### Finding the strain along [001] under uniaxial stress that gives Co2SiO4 (spinel) a target density

To find the strain along [001] under uniaxial stress that brings the density of Co2SiO4 (spinel) to 5.168 g/cm³ (within 0.004 g/cm³), I ran a series of rigid-ion Morse calculations with LAMMPS. Only the following settings are available for the runs: -2, -1, 0, +1 and +2 %.

I started at +2 %, which gives 5.096 g/cm³. At this point the result is too low. The physics helps here: stretching a crystal usually lowers its density. So 0 % is the sensible next step, and it returns 5.138 g/cm³. Drawing a straight line through the last two points puts the target near −1.4 %. The closest setting I can use is −1 %, and it gives 5.157 g/cm³. A straight line through the last two runs reaches the target at about −1.6 %. The nearest available setting is −2 %, which gives 5.176 g/cm³. No setting hits the target. The neighbouring settings −2 % and −1 % give results on either side of 5.168 g/cm³, but neither is within the tolerance. The closer one is −2 %, with 5.176 g/cm³. A straight line between the two results reaches 5.168 g/cm³ at about −1.6 %.